In this exercise, the biaxial strain in the (001) plane is varied until the band gap of Ni4SiGeO8 (F-43m) equals 0.29 eV within 0.01 eV. The values are calculated with LDA using CP2K. All structures entered the calculations in the form obtained from an earlier relaxation with PBE. The admissible settings for a run are -4.5, -3, -1.5 and 0 %. No other values can be treated.

Starting at -1.5 %, we obtain 0.34 eV.

The result lies above the target. To learn in which direction to move, we make a second run at 0 % and obtain 0.37 eV.

A linear estimate from the last two results places the target near -4.0 %. We therefore run at -4.5 %, the nearest setting available, and obtain 0.22 eV.

From a linear estimate based on the last two runs, the target should be reached at about -2.4 %. The run at -3 %, the nearest possible setting, gives 0.29 eV.

The result is within the tolerance, so the target of 0.29 eV is met and no further runs are needed.